**Finding a target defect formation energy among point defects in crystals that contain rhodium**

Our goal is a defect formation energy of 6.557 eV, within 0.200 eV, among 14 point defects in crystals that contain rhodium. We compute the defect formation energy of one candidate after another with PET-MAD-S 1.6 in UPET 0.3.1. The next table collects the maximum shift of a host atom for each candidate, as found in earlier calculations.

| candidate | crystal structure | defect | max. shift of a host atom (Å) |
|---|---|---|---|
| RhMo | R-3m | Rh-on-Mo antisite, −1% biaxial strain in the (0001) plane, cell of 32 atoms | 0.0 |
| PtRh5B6 | R32 | Rh vacancy (site 1 of 2), cell of 23 atoms | 0.1 |
| RhIr3 | I4/mmm | Rh-on-Ir antisite (site 1 of 2), cell of 32 atoms | 0.0 |
| LaRh3B2 | P6/mmm | La-on-Rh antisite, cell of 36 atoms | 0.8 |
| RhTe | NiAs type | N interstitial, cell of 33 atoms | 0.5 |
| Rh2P | antifluorite | Rh-on-P antisite, cell of 24 atoms | 0.1 |
| LiRh | WC type | Rh vacancy, cell of 35 atoms | 0.0 |
| Rh | hcp | Rh interstitial, cell of 37 atoms | 1.1 |
| Cu6PtRh | P-6m2 | Cu vacancy (site 2 of 2), cell of 23 atoms | 0.1 |
| Rh3W | P6_3/mmc | N interstitial, +1% biaxial strain in the (0001) plane, cell of 25 atoms | 0.1 |
| HfRh3 | Cu3Au type | Hf vacancy, cell of 31 atoms | 0.1 |
| BaRh2As2 | I4/mmm | N interstitial, cell of 26 atoms | 0.2 |
| AlRhRu | I4mm | Rh vacancy, cell of 26 atoms | 0.1 |
| RhTe2 | Pa-3 | Rh-on-Te antisite, cell of 24 atoms | 0.3 |

Earlier results on point defects in crystals that contain rhodium point to a trend: where the maximum shift of a host atom is larger, the defect formation energy is mostly higher. This trend guides the choice. First we calculate the Rh vacancy in PtRh5B6, which gives a defect formation energy of 2.503 eV. Since the value lies below the target, we move to a larger maximum shift of a host atom and take the La-on-Rh antisite in LaRh3B2, at 0.8 Å. It yields 3.748 eV. We need a higher value, so we choose the Rh interstitial in Rh, with a larger maximum shift of a host atom of 1.1 Å. Its result is 6.694 eV. This crystal meets the requirement, and we end the search.